# Searching crystals that contain antimony for a chosen maximum zone-centre phonon frequency without LO shift

Out of 12 crystals that contain antimony, one with a maximum zone-centre phonon frequency without LO shift of 125 cm⁻¹ is sought, within 10 cm⁻¹. Each candidate is calculated in turn with WC in GPAW.

The volume per atom of each candidate is known from earlier calculations:

| candidate | structure | volume per atom (Å³) |
|---|---|---|
| GaSb | wurtzite | 28.564 |
| AlSb | wurtzite | 29.063 |
| LiAg2Sb | Heusler | 18.413 |
| KCdSb | P4/nmm | 31.164 |
| AlGaBiSb | P3m1 | 30.235 |
| GaAlSb2 | P-4m2 | 28.812 |
| Al2SbAs | P-4m2 | 25.896 |
| Al3Sb2As | I-4m2 | 26.950 |
| Ca2MgSbN | P4/mmm | 20.324 |
| AlInSbAs | Pmm2 | 28.319 |
| KHgSb | P6_3mc | 38.721 |
| AlGaSbP | P3m1 | 24.607 |

Among crystals that contain antimony, a larger volume per atom mostly goes with a lower maximum zone-centre phonon frequency without LO shift, according to earlier results. The search uses this as a guide.

First comes AlGaSbP, with a maximum zone-centre phonon frequency without LO shift of 417 cm⁻¹. That is too high, so the next candidate has a larger volume per atom: KHgSb, with 38.721 Å³. It gives 127 cm⁻¹. The result meets the target value 125 cm⁻¹. This crystal is the one sought, found after two runs.